Finding the biaxial strain in its plane at which BiSbS3 (single layer) attains a chosen film height

At what biaxial strain in its plane does BiSbS3 (single layer) reach a film height of 6.423 Å, within 0.010 Å? I addressed this with a series of PET-OMat-S calculations in UPET. Calculations can be carried out only at the following settings: 0, +0.8, +1.6 and +2.4 %.

The first run, at 0 %, gave 6.551 Å.

Starting from an extreme setting gave a value that was too high. With every remaining setting on one side, +1.6 % was tried next, and the result was 6.421 Å.

This lies within the tolerance around the target of 6.423 Å, so I ended the search after two runs.

From the runs performed, I estimate that exactly 6.423 Å corresponds to about +1.575 %.